For ZrPtSe4 (P2/c), find the biaxial strain in the (100) plane that gives a band gap of 0.193 eV, to within 0.009 eV. You compute each setting with LDA in VASP. A separate PBE+D3(BJ) relaxation fixed the crystal structures before this step. Only the settings -1, -0.5, 0, +0.5 and +1 % are available for runs.

Run one uses 0 % and returns 0.235 eV. The value is above the target. A single run gives no direction, so you try +1 % next and get 0.145 eV. The last two runs, joined by a straight line, suggest about +0.47 %. The closest available choice is +0.5 %, and it yields 0.195 eV. With this result the search is complete.